The aim is to find, among 14 crystals of two elements, one with a volume per atom of 28.38 Å³ (tolerance 0.80 Å³). Candidates are calculated one by one using BLYP+D4 in the unnamed plane-wave code.

The mean atomic mass of each candidate is already known and is listed below.

| candidate | structure | mean atomic mass (u) |
|---|---|---|
| WC | WC type | 97.93 |
| Bi2Se3 | R-3m | 130.97 |
| SnO2 | fluorite | 50.24 |
| GaN | zinc blende | 41.87 |
| TiTe2 | CdI2 type | 101.02 |
| AlSn | WC type | 72.85 |
| ZnS | wurtzite | 48.72 |
| CuPt | R-3m | 129.31 |
| CaSe | zinc blende | 59.52 |
| InTe | rock salt | 121.21 |
| SiC | P6_3mc | 20.05 |
| SnSb | rock salt | 120.23 |
| MgO2 | Pa-3 | 18.77 |
| NiSi | Pnma | 43.39 |

Among crystals of two elements, a higher mean atomic mass has mostly gone with a larger volume per atom in earlier results. The search used this as a guide.

CuPt is calculated first and gives 13.85 Å³. The value is below the target, so Bi2Se3 is chosen for its higher mean atomic mass of 130.97 u. Its result is 28.70 Å³. The search ends with this crystal, whose result is within the tolerance.